Transverse speed of sound among crystals of space group I4mm

Which of 11 crystals of space group I4mm has a transverse speed of sound of 3.364 km/s, within 0.090 km/s? The transverse speed of sound is calculated with PET-OMat-S in UPET, one candidate at a time.

For each candidate, the mean nearest-neighbour distance from earlier calculations is given in the table.

```
candidate,mean nearest-neighbour distance (Å)
Ni6SbSe2,2.4231
AlCoRu,2.5279
AlRhRu,2.5776
Ti2VCN2,2.0787
BaZn3Ga,2.8034
SrZn3Ga,2.7501
YSc2In2N5,2.2835
Cs2SnICl5,2.8348
Ni6SiTe2,2.4684
CaFe2AsP,2.3966
CaZn3Ga,2.6778
```

For crystals of space group I4mm, earlier results indicate that the transverse speed of sound is mostly lower where the mean nearest-neighbour distance is larger. The choice of candidates follows this. The search begins with Ti2VCN2. Its transverse speed of sound is 5.646 km/s. This is too high, so a crystal with a larger mean nearest-neighbour distance is next: Ni6SiTe2, with a mean nearest-neighbour distance of 2.4684 Å. It gives 2.308 km/s. A straight line through the last two results puts the target at a mean nearest-neighbour distance of about 2.3451 Å. Of the remaining candidates, CaFe2AsP comes nearest (2.3966 Å) and gives 3.342 km/s. With a result inside the tolerance, this is the crystal sought, found after three runs.